The aim is to find, among 12 crystals of space group P2/m, one whose volume per atom comes to 8.499 Å³, within 0.400 Å³. I ran rev-vdW-DF2 in VASP for one candidate at a time.

The table below gives the known mean atomic mass of every candidate.

| candidate | mean atomic mass (u) |
|---|---|
| ZnCdBr4 | 82.9 |
| Si3GeO8 | 23.7 |
| W2SeS3 | 90.5 |
| MoSnTe4 | 120.8 |
| TaSnSe4 | 102.6 |
| PtReS4 | 84.9 |
| PtReSe4 | 116.2 |
| HfPtTe2Se2 | 131.1 |
| Zr2HfTiSe8 | 86.7 |
| PtReTe4 | 148.6 |
| FeSbTe4 | 114.7 |
| PdPtS4 | 71.6 |

The choice of candidates follows earlier results for crystals of space group P2/m: there, those whose mean atomic mass is higher mostly have a volume per atom that is larger as well.

The search began with ZnCdBr4, which gave a volume per atom of 27.259 Å³. The value lies above the target, so I went on to Si3GeO8, whose mean atomic mass is lower (23.7 u). It gave 8.334 Å³. That matches the target of 8.499 Å³ within the tolerance, which makes this crystal the one sought. The search took two runs.